The task is to locate the biaxial strain in the (001) plane at which SrZrO3 (Cmcm) reaches a density of 5.280 g/cm³, with a tolerance of 0.007 g/cm³. Calculations were done with CHGNet 0.3.0 in the chgnet package. Only the following settings can be checked: -2.25, -1.5, -0.75 and 0 %.

At 0 %, the starting point, the result is 5.234 g/cm³. The value so far is too low. Since stretching a crystal usually lowers its density, the next run moves to -1.5 %, which gives 5.326 g/cm³.

A straight line through the last two runs reaches the target at about -0.75 %. The nearest available setting is -0.75 %, which gives 5.281 g/cm³. This lies within tolerance of the target of 5.280 g/cm³, and the search ends after three runs.